## Which biaxial strain in the (001) plane gives Zr2Ir (I4/mcm) the volume per atom I want

The question here is which biaxial strain in the (001) plane gives Zr2Ir (I4/mcm) a volume per atom of 19.568 Å³, within 0.020 Å³. I calculated it with PBEsol in VASP 6.6.1. The only settings available for runs are -0.5, 0, +0.5 and +1 %.

First run: 0 %, result 19.692 Å³. The result so far is too high. Since stretching a crystal usually gives it more volume, I moved to -0.5 %, which gives 19.579 Å³. The target of 19.568 Å³ is met within the tolerance, and the search stops.